## The pressure at which Al2Ga2B3As7 (I-4m2) reaches a given band gap

The runs below search for the pressure that gives Al2Ga2B3As7 (I-4m2) a band gap of 0.501 eV, allowing 0.009 eV either way. They were done with PBE+D3 in CP2K 2026.2. Before these calculations, all structures were relaxed with a different method, PBEsol. The data set contains runs for 0, 2.5, 5 and 10 GPa, and for no other settings.

A first run is made at 0 GPa. It gives 0.676 eV. The search started at one end of the available settings. That first value is too high, so the remaining candidates all lie on one side, and 2.5 GPa comes next. Its result is 0.638 eV.

A linear estimate from the last two runs gives about 11.5 GPa. The next run is therefore at 10 GPa, the nearest available setting, and the result is 0.496 eV. Since this falls within the tolerance, the search is complete.